Finding the right band gap among crystals that contain lutetium

Here we search 9 crystals that contain lutetium for a band gap of 2.53 eV. The tolerance is 0.09 eV. We calculate one candidate after the other with PBE in VASP. The geometry of each crystal was relaxed earlier, using r2SCAN.

For each candidate we already know the mean atomic mass. The table lists it.

| candidate | mean atomic mass (u) |
|---|---|
| LuYSi2O7 (C2) | 39 |
| LuScTi2O7 (C2) | 39 |
| LuScSi2O7 (C2) | 35 |
| LuScTi2O7 (C2/c) | 39 |
| Lu2Sc2Ga2InN7 (Imm2) | 57 |
| LuInSi2O7 (C2) | 42 |
| LuTaO4 (P-4m2) | 70 |
| LuVO4 (I4_1/a) | 48 |
| LuScTi2O7 (C2/m) | 39 |

Earlier results give us a rule of thumb for crystals that contain lutetium. When the mean atomic mass is higher, the band gap is mostly smaller. This guides which candidate we try. The first candidate is Lu2Sc2Ga2InN7. Its band gap comes out as 1.02 eV. This is too low, so we go to a crystal with a lower mean atomic mass. That is LuInSi2O7, with 42 u. Its result is 3.63 eV. A linear estimate through the last two points gives a mean atomic mass of about 48 u. Among the remaining crystals, LuVO4 is nearest (48 u). We get 2.54 eV. This is the crystal we were looking for.